Which share of Se replaced by S gives CsYHgSe3 (Cmcm) a volume per atom of 29.92 Å³? The tolerance is 0.10 Å³. Runs with PBEsol in VASP 6.6.1 settle this. Runs are available only at the following settings: 0, 16.7, 50, 83.3 and 100 %.

Starting at 100 % gives a value of 27.65 Å³. The first setting tried was the outermost one available. The value it produced was too low. Only one direction is left open. The next run uses 83.3 % and returns 28.36 Å³. A straight line through the two latest points reaches the target at roughly 47 %. The setting 50 % comes closest. The run there gives 29.43 Å³. The value moved toward the target without reaching it. The next setting is 16.7 %. It yields 29.85 Å³. This is close enough to the target. No further runs are needed.

The table below lists all runs in the order in which they were made.

| share replaced (%) | volume per atom (Å³) |
|---|---|
| 100 | 27.65 |
| 83.3 | 28.36 |
| 50 | 29.43 |
| 16.7 | 29.85 |